Finding the strain along [010] under uniaxial stress that gives ZrHfCo4Si4 (Cmmm) a chosen density

The task is to find the strain along [010] under uniaxial stress at which ZrHfCo4Si4 (Cmmm) has a density of 7.64 g/cm³, within 0.01 g/cm³. The calculations use MACE-MPA-0 in MACE 0.3.16. The available settings are limited to -3, -1.5, 0, +1.5 and +3 %.

The first run, at 0 %, gives 7.58 g/cm³. So far the value is too low. It is known that stretching a crystal usually lowers its density. This points to −3 % as the next setting. The result is 7.65 g/cm³. The result is close enough to the target. No further runs are needed.